For GeSnO4 (Pmn2_1), the aim is to locate the strain along [100] under uniaxial stress at which the volume per atom equals 10.90 Å³ within 0.01 Å³. The runs below were done with PBEsol in VASP. For this question the available runs cover 0, +1.5, +3 and +4.5 % only.

The first run, at 0 %, gives 10.79 Å³.

Given that stretching a crystal usually gives it more volume, a result that is too low calls for a move toward +3 %. The run there gives 10.89 Å³. The result lies within the allowed deviation from the target, so the search ends after two runs.